Finding a crystal with a given mean nearest-neighbour distance among crystals that contain titanium

Which of 12 crystals that contain titanium has a mean nearest-neighbour distance of 2.1803 Å, within 0.0200 Å? We calculated the mean nearest-neighbour distance one candidate at a time with PBEsol in VASP.

For each candidate the mean atomic mass was known beforehand, as the table shows.

| candidate | mean atomic mass (u) |
|---|---|
| TiTaCo12W2 (Amm2) | 81.5 |
| TiTaC2 (R-3m) | 63.2 |
| Ti2NbWO8 (Pm) | 41.7 |
| CaTi4Cu3O12 (Im-3) | 30.7 |
| TiTaB4 (P6/mmm) | 45.3 |
| Ti2NbPbO6 (P4/mmm) | 49.2 |
| TiTaW5Mo (R3m) | 155.5 |
| Ti2FeSeS3 (Cm) | 46.7 |
| Ti3TaCN3 (P-6m2) | 47.3 |
| Ti2CoPdSi4 (Pm) | 46.7 |
| BaSrTi2O6 (Amm2) | 41.7 |
| YTiN2 (P4/mmm) | 41.2 |

The choice is guided by earlier results for crystals that contain titanium, in which a higher mean atomic mass mostly came with a larger mean nearest-neighbour distance.

We started with TiTaB4, which gives 1.9737 Å.

The result is under the target, so the next choice was TiTaCo12W2, with its higher mean atomic mass of 81.5 u. It gives 2.4892 Å.

A straight line through the last two results puts the target at a mean atomic mass of about 59.8 u. Of the remaining candidates, TiTaC2 (63.2 u) comes nearest, and it gives 2.1814 Å.

The target, 2.1803 Å, is thus matched within the tolerance, and the search ends with this crystal after three runs.